The aim is to find, among 13 crystals that contain tin, a crystal with a band gap of 2.16 eV, to within 0.10 eV. Each candidate is calculated in turn with r2SCAN in the unnamed plane-wave code. I used structures that had already been relaxed with PBE.

Known values of the mean atomic mass for the candidates:

| candidate | structure | mean atomic mass (u) |
|---|---|---|
| GeSn | zinc blende | 96 |
| Ge5SnN8 | Pm | 42 |
| Mg3ZnSn2O8 | Pm | 36 |
| Zn4SiGeSn2O12 | R3 | 40 |
| Cs2SnI6 | Fm-3m | 127 |
| MoSn2 | P6_422 | 111 |
| MgCd2SnO4 | P3m1 | 54 |
| TiSnPb3C3 | P3m1 | 103 |
| NiCu5Sn2 | Pmm2 | 77 |
| Mg2GeSnO6 | R3 | 34 |
| Si2GeSn | P3m1 | 62 |
| Ba3SrSn4O12 | P-42m | 58 |
| In4Au6SnBi | C2/m | 164 |

Within crystals that contain tin, earlier results link a higher mean atomic mass to a smaller band gap in most cases. I let this steer the search. Starting with Si2GeSn, I obtain 0.00 eV. Since the value falls short, I move to a lower mean atomic mass and choose Mg2GeSnO6 (34 u). The result is 3.63 eV. A linear estimate places the target at about 45 u in mean atomic mass. Among the remaining crystals, Ge5SnN8 (42 u) is nearest. Its result is 1.72 eV. Fitting a straight line to the last two results gives a mean atomic mass of about 40 u. The nearest candidate left is Zn4SiGeSn2O12, at 40 u, which gives 2.09 eV. That puts it within the tolerance of the target, so this is the crystal sought, found after four runs.